Search among crystals that contain lead by band gap

A band gap of 1.112 eV, within 0.100 eV, is the target for a search among 12 crystals that contain lead. Each candidate is calculated in turn with optB88-vdW in VASP. Before these calculations, the structures were relaxed with r2SCAN.

Each candidate is listed below with its known mean atomic mass.

| candidate | structure | mean atomic mass (u) |
|---|---|---|
| Na9Pb4 | Cmcm | 79.67 |
| Zn5PbS6 | P3m1 | 60.54 |
| Cs2SnPbBr6 | P4/mmm | 107.12 |
| SiPbAs2 | I-42d | 96.28 |
| PbSe | rock salt | 143.09 |
| GePb4Te5 | R-3m | 153.94 |
| HfSnPb2O6 | P4/mmm | 80.76 |
| Hg3PbTe4 | Pm-3m | 164.92 |
| ScPb2SbO6 | P4/mmm | 67.71 |
| K2GePbO4 | C2 | 52.75 |
| Sn2Pb2TeSe2S | P4/mmm | 121.18 |
| ZrHfPb2O6 | P4/mmm | 78.01 |

A trend is known from earlier results for crystals that contain lead: a higher mean atomic mass mostly goes with a smaller band gap. It is applied here to guide the choice.

The first candidate is ScPb2SbO6, with a calculated band gap of 2.356 eV.

With the result too high, Cs2SnPbBr6 is calculated next, as its mean atomic mass of 107.12 u is higher. The value obtained is 1.073 eV.

This crystal is therefore the one sought, and the search ends after two runs.